This section locates the biaxial strain in the (010) plane at which the calculated mean nearest-neighbour distance of Ni3PdSi2Ge2 (Pm) equals 2.349 Å, within 0.001 Å. All runs use PBE in the unnamed code. The accessible settings are restricted to -1.5, -0.75, 0, +0.75 and +1.5 %.

Starting from 0 %, the calculation gives 2.354 Å. The value obtained so far is too high. It is known that stretching a crystal usually moves its atoms apart, so the search moves to -0.75 % and obtains 2.349 Å. This lies within the tolerance, and the search ends after two runs.